For SrCaTeS (R3m), the strain along [0001] under uniaxial stress is varied until the band gap is 2.466 eV within 0.007 eV. Each run is an HSE06@PBE calculation in GPAW 26.7.0. Relaxation was done separately, with PBE, ahead of these calculations. Calculations are available at -2, -1, 0, +1 and +2 % and at no other settings.

A first calculation at 0 % yields 2.432 eV.
This falls short, and the right direction is not yet known. A second run at +1 % gives 2.397 eV.
By a straight line through the last two points, the target lies at about −1.0 %. The run at −1 %, the closest setting available, gives 2.465 eV.
Target reached within the tolerance after three runs, so no further runs are needed.

Table of these runs, chronological:

| strain (%) | band gap (eV) |
|---|---|
| 0 | 2.432 |
| 1 | 2.397 |
| −1 | 2.465 |